The mean nearest-neighbour distance of MgO (rock salt) depends on the strain along [111] under uniaxial stress. Target: 2.108 Å, tolerance 0.001 Å. Each run is a PBEsol calculation in Quantum ESPRESSO 7.5. The calculations cover 0, +0.75, +1.5 and +2.25 %. No other settings are available.

First run, at +2.25 %: 2.120 Å.
It is known that stretching a crystal usually moves its atoms apart. The value is too high, so +0.75 % is the next setting. It gives 2.112 Å.
By a straight line through the last two results, the target lies at about 0.00 %. Closest setting: 0 %. It gives 2.108 Å.
The result is close enough to 2.108 Å. The search ends here, after three runs.